For NiPdSiGe (Pm), I searched for the pressure that gives a lattice parameter c of 11.848 Å, within 0.010 Å. The runs used PBEsol in VASP. The settings available to me are 0, 3, 6 and 9 GPa, and nothing in between.

Starting at 3 GPa, I got 11.773 Å.

Right now the value is too low. Since pressure usually shortens the lattice parameters, I moved to 0 GPa. The value there is 11.851 Å.

That result meets the target within the tolerance. No further runs are needed.